Determination of the pressure that gave AlBN2 (P-6m2) the wanted band gap

For AlBN2 (P-6m2), the pressure was sought at which the band gap equalled 1.91 eV to within 0.02 eV. All runs used LDA (VWN) in FLEUR. The structures were not relaxed in these runs. They had been relaxed earlier with PBE+D3(BJ). The calculations could be set up at 0, 1, 2 and 4 GPa and at no other settings.

The first run, at 0 GPa, gave 2.26 eV. Since the first run was already at the limit of the range and gave too high a value, the remaining settings all lay in one direction. 1 GPa was selected next. Result: 2.15 eV.

The last two runs, joined by a straight line, indicated about 3.2 GPa. At 4 GPa, the closest available, the result was 1.90 eV. This satisfied the target value, 1.91 eV, within the tolerance. The search was stopped after three runs.

A complete log of the runs, in order of execution, follows.

| pressure (GPa) | band gap (eV) |
|---|---|
| 0 | 2.26 |
| 1 | 2.15 |
| 4 | 1.90 |